Calculations with PBEsol in VASP were used to determine at which pressure the mean nearest-neighbour distance of HfC (rock salt) came to 2.260 Å, within 0.003 Å. Runs were possible at 0, 5, 10, 15 and 20 GPa and at no intermediate or further settings.

At 0 GPa, the first run gave 2.303 Å.

At this stage the result was too high. It is known that pressure usually brings the atoms closer together, so the search moved to 10 GPa. There the value was 2.275 Å.

A straight line through the last two runs reached the target at about 15.4 GPa. The nearest available setting was 15 GPa, which gave 2.262 Å.

This was within the tolerance, and the search ended there.